The question: which of 10 crystals that contain tantalum has a maximum zone-centre phonon frequency without LO shift of 240.98 cm⁻¹, within 20.00 cm⁻¹? The maximum zone-centre phonon frequency without LO shift is calculated with MACE-MPA-0 in MACE 0.3.16, one candidate at a time. The volume per atom of every candidate is known from earlier calculations. Here they are.

| candidate | structure | volume per atom (Å³) |
|---|---|---|
| Na2TaNbO6 | C2/c | 14.10 |
| TaNbC | P3m1 | 13.90 |
| ZrTaSiC | R3m | 15.03 |
| TaNbP2 | P-6m2 | 15.48 |
| TaSbN2O | Fmmm | 13.24 |
| KLiTa2O6 | Pmm2 | 13.00 |
| TaAlOs2 | Heusler | 14.93 |
| TaVC | P3m1 | 12.59 |
| Ti3TaSi4 | Pmmm | 14.84 |
| ScTaV2Re2 | Imm2 | 16.26 |

Earlier results for crystals that contain tantalum show a trend. Those with a larger volume per atom mostly have a lower maximum zone-centre phonon frequency without LO shift. We use this to guide the choice.

1. We calculate TaNbC first. Its maximum zone-centre phonon frequency without LO shift is 559.60 cm⁻¹.
2. The last result is too high. So the next candidate has a larger volume per atom: TaNbP2, at 15.48 Å³. It gives 250.24 cm⁻¹.

This crystal is the one sought. The search took two runs.